# Tuning the density of Al2NiAg (R3m) by biaxial strain in the (0001) plane

Using MACE and MACE-MPA-0, a series of runs was performed on Al2NiAg (R3m) to locate the biaxial strain in the (0001) plane at which its density equals 5.86 g/cm³ within 0.02 g/cm³. Results can be obtained at -3, -1.5, 0, +1.5 and +3 %, but not at intermediate or further settings.

A first calculation at -1.5 % gives a value of 6.20 g/cm³. So far the value is too high. It is known that stretching a crystal usually lowers its density. The search therefore continues with +1.5 %, and the result is 5.97 g/cm³. According to a straight line through the last two values, the target should be met at roughly +2.9 %. The run at +3 %, the nearest setting available, gives 5.85 g/cm³. As this lies within the tolerance around the target value, 5.86 g/cm³, the search stops here after three runs.

The table below lists each run described above, in the sequence in which it was performed.

```
strain (%)	density (g/cm³)
-1.5	6.20
1.5	5.97
3	5.85
```